# The net spin moment per atom of crystals of four elements: looking for a target value

Out of 11 crystals of four elements, I looked for one with a net spin moment per atom of 0.105 μB, within 0.007 μB. Each candidate was calculated in turn using LDA in SIESTA. The geometries come from an earlier relaxation with PBE+D3(BJ). Values of the density of states near the Fermi level from earlier calculations are available for all the candidates and are listed in the table.

```
candidate         DOS within 0.2 eV of the Fermi level (states/eV per atom)
ScCuAsCl (R3m)                                                        0.922
VWTe2S2 (P-6m2)                                                       0.671
VSnSe3S (P3m1)                                                        0.376
NbReSe3S (P3m1)                                                       0.742
ReWSe3S (P3m1)                                                        0.623
VWTe2Se2 (P3m1)                                                       0.334
VSnTe2S2 (P-6m2)                                                      0.434
VMoTeS3 (P3m1)                                                        0.493
VSbAs2Cl2 (P3m1)                                                      0.563
TiReSe3S (P3m1)                                                       0.663
VPtSe3S (P3m1)                                                        0.406
```

Among crystals of four elements, previous results show that the net spin moment per atom is mostly smaller where the density of states near the Fermi level is higher, so the choice was guided by the density of states near the Fermi level.

The calculation for VMoTeS3, the first candidate, gives 0.073 μB.

The value is below the target, so the next candidate has a lower density of states near the Fermi level. This is VPtSe3S (0.406 states/eV per atom), which gives 0.194 μB.

Based on a straight line through the last two results, the density of states near the Fermi level needed is about 0.470 states/eV per atom. The closest remaining candidate is VSnTe2S2 (0.434 states/eV per atom), giving 0.103 μB.

This is close enough to 0.105 μB to meet the tolerance, so this crystal is the one that was wanted.